I ask at which strain along [110] under uniaxial stress the mean nearest-neighbour distance of Si4GeC5 (I-4m2) reaches 1.8923 Å, within 0.0008 Å, and answer it with r2SCAN+D3(BJ) calculations in the unnamed code. Only the settings -2.4, -1.2, 0, +1.2 and +2.4 % are open to calculation.

I start at 0 % and obtain 1.8909 Å.

The value so far is too low. Since stretching a crystal usually moves its atoms apart, I move to +1.2 %, which gives 1.8949 Å. I end the search without a match. Between 0 % and +1.2 %, two neighbouring settings, the result passes 1.8923 Å, yet both fall outside the tolerance. Of the two, 0 % comes closest with 1.8909 Å. Interpolating linearly, I place the target at about +0.4 %.